The task is to pick out, from 13 films with (010) faces, one with an ionisation energy of 7.513 eV within 0.100 eV. The candidates are calculated singly with PBE in VASP.

Here is the band gap of every candidate, as found in earlier calculations.

```
candidate	crystal structure	film	band gap (eV)
GeSnO4(010)	P2_1/c	4.7 Å	1.9
Bi3SbTe5Se(010)	Cm	8.6 Å	0.9
HfSnO4(010)	P2_1/m	7.0 Å	2.8
ZrHfO4(010)	Pc	5.3 Å	3.9
Ge2Sb2Te5(010)	Cm	6.1 Å	0.7
Ge2SnN4(010)	P2_1/m	6.4 Å	0.6
LiInSe2(010)	Pna2_1	12.8 Å	1.8
Sc2BiN3(010)	Immm	7.2 Å	0.5
GeSn2Te2Se(010)	P2_1/m	4.3 Å	0.8
CsRbAu2Se2(010)	Amm2	14.3 Å	1.6
Zn2SeS(010)	Pmc2_1	13.7 Å	1.7
ZrHf2TiO8(010)	Cmm2	10.2 Å	1.5
ZrHf3O8(010)	Cmmm	6.9 Å	3.8
```

In earlier results for films with (010) faces, those with a larger band gap have tended to show a higher ionisation energy, and we use that to choose the next candidate.

We began with Bi3SbTe5Se(010), whose ionisation energy comes out at 4.988 eV.

That is too low, so we moved to a crystal with a larger band gap: HfSnO4(010), at 2.8 eV. It gives 7.165 eV.

Since we fell short, the next candidate is ZrHf3O8(010), whose band gap is larger at 3.8 eV. It comes out at 7.464 eV.

So this is the crystal we were looking for, and the search ends after three runs.